At which biaxial strain in the (0001) plane does the band gap of SiP2O7 (P6_3/m) come to 5.87 eV, within 0.01 eV? This is determined with LDA in SIESTA. All calculations were performed on structures relaxed with PBEsol. Calculations are available for -1, 0, +1 and +2 % only.

A first run at 0 % gives 6.05 eV. The value is too high. Since one run does not show which way to go, a second run is made at +1 %, giving 5.97 eV.

A linear estimate from the last two runs places the target at about +2.2 %, so the nearest available setting, +2 %, is used. It gives 5.87 eV. The target of 5.87 eV is met within the tolerance, and the search is stopped.